Tuning the mean nearest-neighbour distance of MoB (Cmcm) by pressure

At which pressure does the mean nearest-neighbour distance of MoB (Cmcm) come to 2.071 Å, to within 0.001 Å? This question is addressed through r2SCAN calculations carried out in GPAW. The available settings are limited to 0, 2.5, 5 and 10 GPa, and calculations at intermediate values are not possible.

The initial run was made at 0 GPa and produced 2.081 Å. The value obtained so far is too high. Since pressure usually brings the atoms closer together, the next run was made at 5 GPa, which gives 2.071 Å. This lies within the tolerance of the target, and the search is concluded after two runs.